## Maximum zone-centre phonon frequency without LO shift of In2Si2O7 (C2/m) as a function of strain along [001] under uniaxial stress

Aim: find the strain along [001] under uniaxial stress at which In2Si2O7 (C2/m) has a maximum zone-centre phonon frequency without LO shift of 1131 cm⁻¹, within 1 cm⁻¹. Method: PBEsol, run in VASP. Runs are possible only at -1, 0, +1 and +2 %.

The search begins at -1 %, which gives 1135 cm⁻¹.

The first run used the setting at one end of the range, and its value was too high. Only settings on one side remain, so 0 % is next. It gives 1131 cm⁻¹. This lies close enough to the target of 1131 cm⁻¹, and the search stops after two runs.